Dependence of the ionisation energy of SiO2 (rutile) on the thickness of a film with (001) faces

At which thickness of a film with (001) faces does the ionisation energy of SiO2 (rutile) come to 6.95 eV, within 0.02 eV? I answered this with calculations using r2SCAN in the unnamed plane-wave code. Only 4, 8.1, 12.1 and 16.2 Å can be used as settings.

I started at 8.1 Å, which gives 7.08 eV.

The first result exceeds the target. To find out which way to go, I made a second run at 4 Å and obtained 7.25 eV.

The last step went in the wrong direction, so I moved to the other side, to 12.1 Å. It gives 6.95 eV.

This falls within the tolerance, which ends the search after three runs.